To find out which strain along [110] under uniaxial stress gives SiO2 (rutile) a density of 4.05 g/cm³, within 0.01 g/cm³, we carry out a series of PBE calculations in the unnamed code. Calculations are available only at the following settings: -1.2, 0, +1.2 and +2.4 %.

At +1.2 %, the first run gives 4.09 g/cm³. With the result too high, we can rely on a simple physical fact: stretching a crystal usually lowers its density. The setting that this suggests next is +2.4 %, and it gives 4.05 g/cm³. The result lies within the tolerance of the target value, so no further runs are needed.